### Finding a match in minimum direct gap among crystals of space group Cmc2_1

The goal is to find, among 13 crystals of space group Cmc2_1, a crystal whose minimum direct gap is 5.00 eV to within 0.20 eV. The minimum direct gap was computed with r2SCAN+D3(BJ) in VASP 6.6.1, candidate by candidate. Earlier calculations give the following volume per atom for the candidates:

```
candidate  volume per atom (Å³)
In2Te5                     35.1
HgI2                       40.3
AlHO2                       7.8
GaInO3                     12.3
ScHO2                      10.5
In2S3                      23.8
GaInSeS2                   23.3
H2O                         9.5
SiP                        20.5
In2Te3                     34.1
HgBr2                      32.2
ZrGeTe4                    29.8
GaInS3                     22.2
```

What helps here is that, in earlier results for crystals of space group Cmc2_1, a larger volume per atom has mostly come with a smaller minimum direct gap. So the volume per atom can guide which one to check. Starting with In2Te3, the calculated minimum direct gap is 0.68 eV. Too low. Moving to a smaller volume per atom, the next candidate is ScHO2 (10.5 Å³), which gives 4.99 eV. This crystal fits 5.00 eV, which means the search is over after two runs.